Among 13 films with (110) faces that contain oxygen, the one with a minimum direct gap of 3.33 eV, within 0.20 eV, was sought. The minimum direct gap was calculated for one candidate at a time at the r2SCAN level with the unnamed plane-wave code.

Below, the mean nearest-neighbour distance known from earlier calculations is tabulated for each of the candidates.

| candidate | crystal structure | film | mean nearest-neighbour distance (Å) |
|---|---|---|---|
| Si2N2O(110) | Cmc2_1 | 14.1 Å | 1.65 |
| SnO2(110) | Pbcn | 11.0 Å | 2.02 |
| LaBiTe2O(110) | P4/nmm | 8.5 Å | 2.64 |
| Sr2HfSiO6(110) | Fm-3m | 10.9 Å | 1.97 |
| In2Ge2O7(110) | C2/m | 15.7 Å | 1.82 |
| Th5Si5Se4O16(110) | – | 13 Å, Se at the surface | 1.85 |
| SiO2(110) | rutile | 11.9 Å | 1.72 |
| Ca2Ge3O8(110) | C2/m | 5.1 Å | 1.84 |
| MgZnO2(110) | P4/mmm | 12.7 Å | 2.11 |
| LuVO4(110) | I4_1/amd | 7.5 Å | 1.79 |
| Bi2SeO6(110) | Ccce | 5.3 Å | 1.86 |
| Ba4P2O(110) | Cmce | 6.5 Å | 2.76 |
| Li2SiO3(110) | Cmc2_1 | 4.6 Å | 1.67 |

The choice of the next candidate was based on earlier results for films with (110) faces that contain oxygen, according to which a larger mean nearest-neighbour distance is mostly accompanied by a smaller minimum direct gap.

1. For Ba4P2O(110), the first candidate, the minimum direct gap was calculated as 1.07 eV.
2. The result lay below the target. Accordingly, a candidate with a smaller mean nearest-neighbour distance was selected, namely MgZnO2(110) (2.11 Å), which gave 3.42 eV.

This crystal is therefore the one that was sought, and the search was ended.